The target is a uniaxial stress of 3.73 GPa for GaCo (CsCl type), with a tolerance of 0.40 GPa. The setting varied is strain along [111] under uniaxial stress. Each run is a PBE calculation in VASP 6.6.1. The choice of setting is limited to -1.6, -0.8, +0.8 and +1.6 %.

The first calculation is done at -1.6 %. It gives -4.74 GPa. The value so far is too low. It is known that more stretching needs more tensile stress. The next setting is therefore -0.8 %. It gives -2.25 GPa. By a straight line through the last two results, the target lies at about +1.12 %. +0.8 % is the nearest setting that can be used. It gives 2.02 GPa. A linear estimate from the last two runs puts the target near +1.44 %. The run is made at +1.6 %, the closest available setting. The result is 3.83 GPa. This is within the tolerance of the target. The search ends.